# Target volume per atom within crystals that contain tin: candidate search

The volume per atom is calculated with PBEsol in VASP for one candidate at a time, until one of 13 crystals that contain tin gives 17.9 Å³ within 0.8 Å³. The mean atomic mass, already known for each candidate, is listed below.

```
candidate          mean atomic mass (u)
Si2GeSnO8 (P2)                       31
Si2GeSnS8 (Pmmm)                     42
SnSb (I-4m2)                        120
SnSeS (R3m)                          77
CdCu2SnTe4 (Ama2)                   109
Zr5SnN6 (C2/m)                       55
SnSbClO2 (Cmcm)                      62
VCo2Sn (Heusler)                     72
Rb4SnS4 (P-43m)                      65
Zn4SnO5 (Imm2)                       46
NbSnO4 (P-4m2)                       46
V2SiSnO8 (Imm2)                      31
SnSO4 (Cmmm)                         36
```

For crystals that contain tin, earlier calculations indicate that the volume per atom is mostly larger where the mean atomic mass is higher. Candidates are selected with this in mind.

The first candidate is SnSeS, with a volume per atom of 24.8 Å³. Too high. A lower mean atomic mass is chosen next, that of Zn4SnO5 (46 u), which yields 13.0 Å³. The linear estimate based on the last two results is a mean atomic mass of 59 u. SnSbClO2, with 62 u, is the closest candidate left, and 17.5 Å³ is obtained. With three runs made in total, this crystal is identified as the one sought.